This search looks for the share of Y replaced by Lu that gives Y3AlN (Pm-3m) a mean nearest-neighbour distance of 2.502 Å. The tolerance is 0.003 Å. Each run uses r2SCAN in VASP. Only 0, 33.3, 66.7, 83.3 and 100 % can be used. Other settings are not available for runs.

The search starts at 66.7 %. The result is 2.521 Å. That is too high. The direction is not yet known. A second run goes at 0 %. It gives 2.582 Å. A straight line through the last two runs reaches the target at about 87 %. The nearest available setting is 83.3 %. It gives 2.508 Å. Right direction, too small a step. The search continues at 100 %. It gives 2.501 Å. That is close enough to 2.502 Å. No further runs are needed.